This search goes through 11 crystals of space group I-4m2 that contain gallium to find a shear modulus of 19 GPa, within 1 GPa. We calculate the shear modulus with MACE-MPA-0 in MACE for one crystal at a time. Earlier calculations give the formation energy of each candidate, as the following table lists.

| candidate | formation energy (eV/atom) |
|---|---|
| MgAl2Ga | −0.0184 |
| MgTi2Ga | −0.1093 |
| Al4GaSb2As3 | −0.3339 |
| GaIn2Bi2P | −0.0314 |
| AlGa2P3 | −0.4976 |
| AlGa4As4P | −0.3909 |
| Al4GaAs3P2 | −0.4992 |
| LaGa2FePt | −0.5989 |
| Al4GaP5 | −0.5924 |
| AlGa2N3 | −0.8337 |
| Ga3AsP2 | −0.4010 |

Earlier results for crystals of space group I-4m2 that contain gallium guide the search. In these crystals, the shear modulus is mostly lower when the formation energy is higher.

1. The search starts with Al4GaAs3P2, whose shear modulus comes out as 38 GPa.
2. A higher formation energy should bring the value down, so we try Al4GaSb2As3 (−0.3339 eV/atom) and find 29 GPa.
3. A linear estimate gives a formation energy of about −0.1502 eV/atom. MgTi2Ga comes nearest among the remaining candidates, with −0.1093 eV/atom, and its result is 35 GPa.
4. Here the rule of thumb fails: MgTi2Ga moves away from the target, which shows that the formation energy is only part of the picture. A higher formation energy should bring the value down, so we try MgAl2Ga (−0.0184 eV/atom) and find 19 GPa.

The crystal thus fulfils the condition, and the search ends after four runs.